The goal is a volume per atom of 11.4 Å³, within 0.1 Å³, for HgGeO3 (R32), and the setting we vary is the pressure. All runs use PET-OMat-S in UPET. The calculations can only be carried out at 0, 3, 6 and 12 GPa, so the answer has to come from among these settings.

A first run at 0 GPa comes out at 12.3 Å³. Our current value is too high. Physics points the way here: pressure lowers the volume per atom. Following that, we moved to 6 GPa and obtained 11.8 Å³. Fitting a straight line through the two most recent results gives about 10.8 GPa, and the nearest setting, 12 GPa, yields 11.4 Å³. This meets the tolerance, and the search is finished.